Which of 9 crystals of space group I-4 has a formation energy of −2.421 eV/atom within 0.090 eV/atom? Formation energy is calculated one candidate at a time with PBEsol in Quantum ESPRESSO 7.5.

The volume per atom of the candidates, from earlier calculations:

```json
[
  {"candidate": "Ga2HgTe4", "volume per atom (Å³)": 31.24},
  {"candidate": "GaInCu2S4", "volume per atom (Å³)": 19.44},
  {"candidate": "In2HgTe4", "volume per atom (Å³)": 34.28},
  {"candidate": "LiLaW2O8", "volume per atom (Å³)": 13.15},
  {"candidate": "Si5PbN8", "volume per atom (Å³)": 10.70},
  {"candidate": "BPO4", "volume per atom (Å³)": 10.65},
  {"candidate": "LiMnPO4", "volume per atom (Å³)": 12.44},
  {"candidate": "Al2HgTe4", "volume per atom (Å³)": 31.56},
  {"candidate": "ZrSiGePbO8", "volume per atom (Å³)": 10.54}
]
```

The search is guided by earlier results for crystals of space group I-4: where the volume per atom is larger, the formation energy is mostly higher as well. Ga2HgTe4 first. Its formation energy comes out as −0.253 eV/atom. The result is too high, which points to a smaller volume per atom. The next candidate is therefore BPO4, with a volume per atom of 10.65 Å³, and it gives −2.406 eV/atom. Close enough to −2.421 eV/atom, so this is the crystal sought.